Among 12 crystals that contain boron, which one has a minimum direct gap of 7.320 eV, within 0.100 eV? PBE calculations in VASP 6.6.1 are run for one candidate at a time. From earlier calculations, the candidates have the following values of mean nearest-neighbour distance.

```
candidate  structure  mean nearest-neighbour distance (Å)
BPO4             I-4                               1.4849
Y4Ga3BN8          Pm                               1.9194
Al2B3N5           Cm                               1.5634
B6As            R-3m                               1.7904
AlB3N4           R3m                               1.5827
Al5BN6          P3m1                               1.8129
CaPtB2O6         R-3                               1.5505
AlBSbP           R3m                               2.1630
B6As5N          P31m                               1.8658
LiBS2            R3m                               1.9716
AlGaBP3       C222_1                               2.1345
BPS4             I-4                               1.9594
```

For crystals that contain boron, earlier results indicate that the minimum direct gap is mostly smaller where the mean nearest-neighbour distance is larger. The search uses this to decide which candidate to try. Starting with LiBS2 gives a minimum direct gap of 1.149 eV. Too low. Next is a crystal with a smaller mean nearest-neighbour distance, CaPtB2O6 at 1.5505 Å. Result: 2.379 eV. Too low, so the search moves to a smaller mean nearest-neighbour distance. BPO4 has 1.4849 Å and gives 7.383 eV. This is the one that was looked for, with the target of 7.320 eV met.